Which of 15 crystals that contain indium has a bulk modulus of 214.0 GPa, within 6.0 GPa? We calculate the bulk modulus for one candidate at a time, using PET-OMAD-S in UPET.

The table below lists the mean nearest-neighbour distance of each candidate. These values come from earlier calculations.

```
candidate     structure  mean nearest-neighbour distance (Å)
YIn4N5             Immm                                2.321
GaIn3As2N2        P-4m2                                2.271
GaIn3As4          P-4m2                                2.577
Ga2In3Sb4P          R3m                                2.629
InAgAu4              R3                                2.886
GaInSe2          P4/mmm                                2.819
Al2InSbAs2         P3m1                                2.542
Al3In2As2P3         R3m                                2.412
InBN2             P-4m2                                1.777
GaInN2             P3m1                                1.996
YSc4Al4InN10        P-1                                2.109
Zr4AlIn           P-6m2                                2.866
ScIn2N3           P-3m1                                2.283
YAlInN3              Cm                                2.023
In4SbAs3          P-43m                                2.671
```

I used a trend from earlier results for crystals that contain indium. In these, a larger mean nearest-neighbour distance mostly comes with a lower bulk modulus.

First we calculate YSc4Al4InN10. It gives 194.1 GPa.

That value is too low. We move to a smaller mean nearest-neighbour distance and take GaInN2, whose mean nearest-neighbour distance is 1.996 Å. The result is 150.3 GPa.

The result for GaInN2 moved away from the target. This goes against the rule of thumb. So mean nearest-neighbour distance is not all that counts. We continue the search. Since the result is too low, we look for a smaller mean nearest-neighbour distance. InBN2 has 1.777 Å. Its result is 213.4 GPa.

That matches the target of 214.0 GPa within the tolerance. The search ends with this crystal.